We want to know at which biaxial strain in the (10-10) plane the density of NiPd (WC type) comes to 10.230 g/cm³, allowing 0.010 g/cm³ either way. PBE calculations in VASP will tell us. Keep in mind that runs exist for -1.5, -0.75, 0, +0.75 and +1.5 % only.

We start at +1.5 % and get 10.091 g/cm³. The current value is too low. We know that stretching a crystal usually lowers its density. That points to +0.75 % as the next setting, and it gives 10.161 g/cm³. A linear estimate based on the last two runs points to about +0.01 %. We take the nearest available setting, 0 %, which gives 10.230 g/cm³. The target is reached at 0 %, with 10.230 g/cm³. In total, three runs were made.